The question here is which of 10 crystals of space group R-3m has a maximum zone-centre phonon frequency without LO shift of 551 cm⁻¹, within 20 cm⁻¹. The maximum zone-centre phonon frequency without LO shift is calculated for one candidate at a time with HSE06 in the unnamed plane-wave code.

The table below lists the volume per atom of each candidate, taken from earlier calculations.

| candidate | volume per atom (Å³) |
|---|---|
| Bi | 36.006 |
| InAgO2 | 14.806 |
| MgSn2P2 | 22.262 |
| LaCuO2 | 18.080 |
| Hf2AlN | 15.725 |
| Sc3N2 | 14.155 |
| LaAgO2 | 19.426 |
| MgSn2Bi2 | 29.888 |
| MgSn2Sb2 | 28.301 |
| MgSn2As2 | 24.084 |

Among crystals of space group R-3m, a larger volume per atom has mostly gone with a lower maximum zone-centre phonon frequency without LO shift in earlier results, and the choice of candidates follows this.

The first candidate is Bi, with a maximum zone-centre phonon frequency without LO shift of 117 cm⁻¹. With the value too low, MgSn2P2 follows, having a smaller volume per atom of 22.262 Å³. It gives 286 cm⁻¹. Since the value is too low, a crystal with a smaller volume per atom is chosen next. This is Sc3N2, with 14.155 Å³, and it gives 538 cm⁻¹. Here the tolerance is met, and this crystal is the one that was looked for.